**The share of Zn replaced by Mg at which Zn2CdO3 (R3) reaches a target band gap**

For Zn2CdO3 (R3), we search for the share of Zn replaced by Mg that gives a band gap of 1.24 eV within 0.06 eV. The calculations use PBEsol in SIESTA. Calculations are possible at 0, 25, 50, 75 and 100 % and at no intermediate or further settings.

Our first run uses 50 % and returns 1.02 eV. Since the result is too low and one run does not fix the direction, a second run follows at 0 %. It gives 0.26 eV.

From a linear estimate through the last two runs, the target lies at about 64 %. The closest setting we can use is 75 %, which gives 1.28 eV. With this value inside the tolerance, no further run is needed.